Which of 12 crystals of three elements has an effective hole mass of 1.31 mₑ, within 0.09 mₑ? The effective hole mass is calculated with PBE in GPAW, one candidate at a time.

For each candidate the minimum direct gap is already known from earlier calculations:

| candidate | structure | minimum direct gap (eV) |
|---|---|---|
| Na4SeS | Amm2 | 1.38 |
| MgTiO3 | R3m | 3.19 |
| Tl6WO6 | R-3 | 1.78 |
| LiBiTe2 | R3m | 1.25 |
| SrReH9 | P6_3/mmc | 3.68 |
| TiGeO4 | Pmn2_1 | 1.56 |
| La2Se2S | P-6m2 | 1.58 |
| Al4Sb3As | P-43m | 0.88 |
| Zn2In2O5 | P6_3/mmc | 0.76 |
| Al2GaSb3 | I-4m2 | 0.62 |
| CaPbF4 | R-3m | 4.91 |
| SiGe3O8 | Immm | 1.82 |

Earlier results for crystals of three elements show that those with a larger minimum direct gap mostly have a larger effective hole mass. This guides the choice.

Our first choice is Tl6WO6, and its effective hole mass is 0.61 mₑ. This is too low, so the next candidate should have a larger minimum direct gap: SiGe3O8, with 1.82 eV. It gives 1.34 mₑ. This is the crystal we were looking for, so the search ends here.